This search looks for the strain along [001] under uniaxial stress at which the transverse strain of Ba2HfTiO6 (P4/mmm) comes to 0.25 %, within 0.03 %. Each run uses PET-OMAD-S in UPET 0.3.1. Only the values -1.5, -0.75, +0.75 and +1.5 % can be sampled in the calculations.

The starting point is +0.75 %. It gives -0.17 %.

The last value was too low. It is known that a crystal that is stretched in one direction usually shrinks across it. This points to -0.75 % as the next setting. The run gave 0.17 %.

The direction was right, but the step was too small. A run further on, at -1.5 %, gives 0.34 %.

No setting meets the target. The settings -1.5 % and -0.75 % are neighbours, and the target of 0.25 % lies between their results. Neither result is within the tolerance. The closest is -0.75 %, with 0.17 %. A straight line between the two results reaches the target at about -1.10 %.